The task is to pick, from 13 crystals that contain lanthanum, one with a transverse speed of sound of 1.316 km/s, allowing 0.060 km/s either way. The transverse speed of sound of each candidate is calculated with PBE in SIESTA 5.4.2, one at a time.

For each candidate we already know the mean atomic mass, as the following table shows.

```
candidate   structure  mean atomic mass (u)
LaOF           P4/nmm                    58
LaHg        CsCl type                   170
LaAs        rock salt                   107
Ba2LaNbO6        C2/m                    60
La2ZnAu        P4/mmm                   135
LaP         rock salt                    85
LaZnPO         P4/nmm                    63
LaPtSb          P-6m2                   152
Li2LaIn       Heusler                    67
La3AlC          Pm-3m                    91
RbLaSeO          Pmm2                    80
La2MgAu2Sn       P3m1                   136
LaMg        CsCl type                    82
```

Earlier results for crystals that contain lanthanum show that those with a higher mean atomic mass mostly have a lower transverse speed of sound. We used this to guide our choice of candidates.

We begin the search with Li2LaIn and obtain a transverse speed of sound of 2.433 km/s. Since we are above the target, we look for a higher mean atomic mass. For La2ZnAu it is 135 u, and the result is 1.619 km/s. Drawing a straight line through the last two results, we expect the target near a mean atomic mass of 160 u. The closest remaining candidate is LaPtSb (152 u), which yields 1.655 km/s. With LaPtSb, the value went the wrong way, contrary to what the rule of thumb suggests. Evidently the mean atomic mass alone does not decide the outcome. We carry on. We need to bring the value down, so the next crystal should have a higher mean atomic mass. We pick LaHg (170 u) and get 1.365 km/s. That matches the target of 1.316 km/s, and so this crystal is the one sought. The search took four runs in total.